## A screen of crystals of space group F-43m by band gap

This page records a search among 12 crystals of space group F-43m for a band gap of 1.984 eV (tolerance 0.100 eV). Each candidate was calculated individually with WC as implemented in GPAW 26.7.0. The geometries were taken from an earlier relaxation performed with PBEsol. The mean atomic mass is available for all candidates and is tabulated here.

| candidate | mean atomic mass (u) |
|---|---|
| Al2SbAs | 63 |
| Sc4ZnCdO8 | 35 |
| InAgAu2 | 154 |
| Mg4SiSnO8 | 27 |
| TaNbMo4 | 110 |
| ZnGa4CdO8 | 42 |
| Mg4TiSiO8 | 22 |
| TaNbV4 | 80 |
| ZnIn4CdO8 | 55 |
| BaSrHfPbO6 | 71 |
| TaNbMn4 | 82 |
| V4GaS8 | 41 |

Among crystals of space group F-43m, a higher mean atomic mass has in earlier results mostly gone together with a smaller band gap, and the search makes use of this. The first candidate is Mg4TiSiO8, whose band gap comes out as 4.583 eV. As the result exceeds the target, the search moves to a higher mean atomic mass. The next candidate, TaNbMn4 (82 u), yields 0.000 eV. Linear estimate from the last two results: a mean atomic mass of about 56 u. The closest remaining candidate is ZnIn4CdO8, at 55 u. It gives 1.106 eV. Linear estimate from the last two points: target at a mean atomic mass of about 34 u. Closest remaining candidate: Sc4ZnCdO8, at 35 u. Result: 3.028 eV. The last two results define a straight line. It reaches the target at a mean atomic mass of about 46 u. Among those left, ZnGa4CdO8 is closest, at 42 u, and gives 1.983 eV. This is the crystal that was looked for, and the search concludes after five runs.